**Searching crystals of space group Pmma for a set density of states near the Fermi level**

Among 13 crystals of space group Pmma, the aim was a density of states near the Fermi level of 0.68 states/eV per atom to within 0.01 states/eV per atom. Each candidate was calculated in turn with r2SCAN in VASP.

The known mean atomic mass of all candidates is given below.

```
candidate  mean atomic mass (u)
HfNi2Si                    81.0
AgMo                      101.9
ZrPtSi2                    85.6
RhW                       143.4
VMoN2                      43.7
PtW                       189.5
TiIr                      120.0
CoNiSn2                    88.8
TaPt                      188.0
ZrTaN2                     75.0
SnC                        65.4
AgW                       145.9
LiW                        95.4
```

In earlier results for crystals of space group Pmma, the density of states near the Fermi level was mostly higher when the mean atomic mass was higher. The candidates were chosen with this in mind.

The search began with RhW, at 0.70 states/eV per atom. The result was above the target, so TiIr came next, at a lower mean atomic mass of 120.0 u. It gave 0.68 states/eV per atom. This was the crystal being looked for, and the search ended there.